Using r2SCAN in VASP, we look for a crystal with a mean nearest-neighbour distance of 2.0011 Å, within 0.0300 Å, among 11 crystals that contain hafnium. The candidates are calculated one by one. Each candidate comes with a known mean atomic mass, shown in this table.

| candidate | structure | mean atomic mass (u) |
|---|---|---|
| HfPtGe | half-Heusler | 148.7 |
| ZrHfN2 | R3m | 74.4 |
| Zr3HfO8 | I-42m | 48.3 |
| HfSi2GeO8 | P1 | 36.3 |
| Hf2Co | I4/mcm | 138.6 |
| LiHf2FeO6 | Amm2 | 51.6 |
| Y4Zr3HfO14 | R-3m | 46.9 |
| Zr2Hf2NbC3N2 | Imm2 | 69.6 |
| BaCaZrHfO6 | Pm | 54.3 |
| HfZnO3 | R3c | 58.4 |
| HfSnO3 | R3m | 69.0 |

For crystals that contain hafnium, a higher mean atomic mass mostly goes with a larger mean nearest-neighbour distance, according to earlier results. This helps us decide which candidate to try.

1. For HfSnO3, our first candidate, the calculation gives 2.0572 Å.
2. The value is too high, so we choose HfZnO3, which has a lower mean atomic mass of 58.4 u. The calculation gives 2.0037 Å.

We are within the tolerance now, so the search stops here with this crystal after two runs.